For HfVW2N2 (P4mm), which pressure gives a change in volume per atom of −1.742 %, within 0.090 %? We answer this with calculations in VASP 6.6.1, using LDA. Calculations can be run only at the following settings: 2, 4, 6 and 8 GPa.

The first run, at 2 GPa, gives −0.608 %. With the first setting already at the limit of the range and its result too high, every remaining candidate lies on one side. Next in line is 6 GPa, with a result of −1.776 %. This is within the tolerance of the target, and the search is complete.